Finding the share of Sn replaced by Pb that gives SnTe (rock salt) the lattice parameter a we want

At what share of Sn replaced by Pb does the lattice parameter a of SnTe (rock salt) reach 6.54 Å, to within 0.01 Å? In this example we answer that question with PBE calculations in the unnamed code. We are limited to a fixed set of settings here, namely 0, 25, 50, 75 and 100 %, so no other values can be chosen.

Starting at 25 %, we obtain 6.45 Å. This is below the target. To see which way to move, we need a second run, so we try 50 % and get 6.49 Å. Fitting a straight line to the last two runs puts the target at about 81 %. Running at the nearest available setting, 75 %, we obtain 6.53 Å. That is close enough to the target of 6.54 Å, and we can stop.